Among 13 crystals of space group P4/mmm, I looked for one with a mean nearest-neighbour distance of 2.0710 Å, within 0.0300 Å, calculating the mean nearest-neighbour distance with PBE+rVV10L in VASP for one candidate at a time. The table below lists the mean atomic mass of each candidate, which was known beforehand:

| candidate | mean atomic mass (u) |
|---|---|
| NaInO | 51.3 |
| HfMoSe4 | 98.4 |
| NaGaO2 | 31.2 |
| Ta3Pt5W2 | 188.6 |
| Mn2FeCo | 56.2 |
| Al3CoNi2 | 42.9 |
| FeNi | 57.3 |
| Sr5AlCd4 | 91.5 |
| LiGaO2 | 27.2 |
| Ba2ZrTaO6 | 64.3 |
| TiNbCN | 41.7 |
| ZrHfSe4 | 97.6 |
| AlCu | 45.3 |

Earlier results for crystals of space group P4/mmm show that those with a higher mean atomic mass mostly have a larger mean nearest-neighbour distance. I used this to guide the choice of candidates.

The first calculation, for ZrHfSe4, gave 2.8311 Å.

This value is too high. A lower mean atomic mass was called for, so I chose LiGaO2, at 27.2 u, which gave 1.9235 Å.

On a straight line through the two latest results, the target corresponds to a mean atomic mass of about 38.6 u. Among the remaining crystals, TiNbCN is closest at 41.7 u. It gave 2.1894 Å.

A linear estimate from the last two results gives a mean atomic mass of about 35.2 u. The closest remaining candidate is NaGaO2, with 31.2 u, which gave 2.0599 Å.

This is the crystal sought. The search took four runs in total.